### A search among crystals that contain sulfur for a given density

The search covers 10 crystals that contain sulfur. The goal is a density of 5.07 g/cm³, within 0.09 g/cm³. Each candidate is calculated in turn with rVV10 in the unnamed plane-wave code.

For all candidates the mean atomic mass is known in advance.

| candidate | mean atomic mass (u) |
|---|---|
| H3C3S (P2_1/c) | 10.2 |
| WSnS4 (P-6m2) | 71.8 |
| ZrSnS4 (P-3m1) | 56.4 |
| MoSnSeS3 (P3m1) | 65.0 |
| GeSb2S4 (I-4m2) | 63.5 |
| ZrTiSe3S3 (Pm) | 59.0 |
| TaNbS4 (P-3m1) | 67.0 |
| Cd2SeS (P4/mmm) | 84.0 |
| Ge2Sn2TeS5 (P2_1) | 67.1 |
| Ta2Nb2Te3Se2S3 (P3m1) | 98.7 |

Among crystals that contain sulfur, those with a higher mean atomic mass mostly have a higher density. Earlier results show this. The search uses it.

Cd2SeS goes first and gives 6.17 g/cm³.

The result is above the target, so a crystal with a lower mean atomic mass comes next. This is TaNbS4, with 67.0 u. Its result is 5.62 g/cm³.

A straight line through the last two results puts the target at a mean atomic mass of about 50.0 u. Of the candidates left, ZrSnS4 is closest, at 56.4 u. It gives 4.01 g/cm³.

Joining the last two results with a straight line gives a target mean atomic mass of about 63.4 u. Next is GeSb2S4, the closest left at 63.5 u. It gives 4.36 g/cm³.

That is too low. The next candidate has a higher mean atomic mass. It is MoSnSeS3, at 65.0 u, and it gives 4.90 g/cm³.

The search ends without a match. The results so far and the rule behind the search put the wanted mean atomic mass between 65.0 u and 67.0 u. No untried candidate falls in that range. The closest result was for MoSnSeS3, at 4.90 g/cm³.